The target is a density of 6.85 g/cm³ for WO3 (ReO3 type), with a tolerance of 0.03 g/cm³. The setting varied is biaxial strain in the (001) plane. Each run is an AM05 calculation in VASP. The settings that can be computed are -2, -1, 0, +1 and +2 %.

The first run, at 0 %, gives 6.97 g/cm³. The last result was too high. The choice of the next setting follows from the fact that stretching a crystal usually lowers its density. That setting is +1 %. It yields 6.84 g/cm³. This lies close enough to the target of 6.85 g/cm³. The search stops after two runs. The setting for exactly 6.85 g/cm³ is about +0.92 %, by interpolation between runs.